## Finding a crystal with a chosen band gap among crystals that contain germanium

This section records a search among 10 crystals that contain germanium for one with a band gap of 3.06 eV, with a tolerance of 0.10 eV. Candidates are calculated one after another with HSE06 using VASP. Before these calculations, the crystal structures were relaxed with PBEsol.

Each candidate is listed below together with its mean atomic mass, which is already known.

```
candidate        structure  mean atomic mass (u)
Zn2Cu4SiGeSe8         Amm2                  69.8
HfTiGe2O6           P4/mmm                  46.8
Ba3Ge2            P4_32_12                 111.5
GeSn           zinc blende                  95.7
SiGe2SnO8               P1                  35.0
ScGe2BiTe4Se            Cm                 109.8
Ge2SnTe2Se            P3m1                  99.7
Si3Ge3N8              R-3m                  29.6
Mg8GePb3             Pm-3m                  74.1
Li2WGeO6              P4/m                  36.6
```

Earlier results for crystals that contain germanium show that those with a higher mean atomic mass mostly have a smaller band gap. This trend, which holds for crystals that contain germanium, guides the choice of candidates. Beginning with Ge2SnTe2Se, the result is 0.54 eV. Too low, so the search moves to a lower mean atomic mass. HfTiGe2O6, at 46.8 u, yields 2.37 eV. The value is too low. A crystal with a lower mean atomic mass is taken next, SiGe2SnO8 (35.0 u), and gives 5.16 eV. A straight line through the last two results puts the target at a mean atomic mass of about 43.9 u. Of the candidates left, Li2WGeO6 comes closest (36.6 u), and it gives 2.97 eV. This is the crystal sought, as its value is close enough to 3.06 eV.